The formation energy of crystals of four elements and the choice of a candidate

One at a time, candidates from 8 crystals of four elements are calculated with PBEsol in Quantum ESPRESSO until one shows a formation energy of −0.76 eV/atom, within 0.08 eV/atom. The table below lists the volume per atom of each candidate, taken from calculations made earlier.

```
candidate,structure,volume per atom (Å³)
ZnHg2PbSe4,R3m,29.12
Na2TaNbO6,Pmm2,12.26
Mg3CdTe3Se,P4/mmm,24.93
Sc2AlGa3P6,P31m,22.05
Y2Sc5InN8,C222,12.15
CsScNb2O7,P4/mmm,14.76
TaNb2CN2,P-3m1,10.68
Mg4TeSe2S,Pm,26.75
```

The choice of candidates rests on earlier results for crystals of four elements: in these, a larger volume per atom usually comes with a higher formation energy. The first candidate is Na2TaNbO6, whose formation energy comes out as −2.63 eV/atom. To raise the value, a crystal with a larger volume per atom is needed. ZnHg2PbSe4, with 29.12 Å³, gives −0.29 eV/atom. A linear estimate from the last two results places the target near a volume per atom of 25.73 Å³. The closest remaining candidate is Mg3CdTe3Se, at 24.93 Å³, which yields −0.73 eV/atom. This crystal is therefore the one sought, and the search ends.